Problem: at which thickness of a film with (11-20) faces does the surface energy of GeSe (R3m) reach 0.364 J/m², within 0.005 J/m²? I answer this with PBEsol calculations in GPAW 26.7.0. For the calculations, I am limited to 3.9, 7.8, 11.7 and 15.7 Å.

The first run, at 7.8 Å, gives 0.343 J/m². The result falls short of the target. I do not yet know the direction, so I try 15.7 Å next, giving 0.382 J/m². Since the results at 7.8 Å and 15.7 Å bracket the target, I run next at 11.7 Å, between the two, and get 0.365 J/m². That is close enough to the target of 0.364 J/m², and I stop.